### Finding the pressure that gives ZnSnO2 (Pm) a chosen lattice parameter c

The question is which pressure gives ZnSnO2 (Pm) a lattice parameter c of 10.92 Å, with a tolerance of 0.02 Å. Runs with PBE in GPAW settle it. The setting must come from the list 0, 4, 8 and 16 GPa, as these are the only values at which a run is possible.

A first calculation at 0 GPa returns 11.17 Å. The value so far is too high. Since pressure usually shortens the lattice parameters, the next run moves to 4 GPa, which gives 11.03 Å.

From a linear estimate through the last two points, the target lies at about 7.1 GPa. At 8 GPa, the closest available setting, the calculation gives 10.91 Å. With this value inside the tolerance, the search stops. It takes three runs in all.